The aim is to determine the pressure at which the density of PbTiO3 (cubic perovskite) reaches 8.17 g/cm³ to within 0.02 g/cm³. The question is addressed through calculations with PBE in Quantum ESPRESSO 7.5. Runs were possible at 0, 2.5, 5 and 7.5 GPa only, and the discussion below is confined to these settings.

At 0 GPa, the initial calculation yields a value of 8.06 g/cm³.

At 2.5 GPa, the calculation gives 8.18 g/cm³. This setting was selected because the preceding value was too low and because pressure raises the density. As this value is within the tolerance of the target, the search is concluded, having required two runs in total.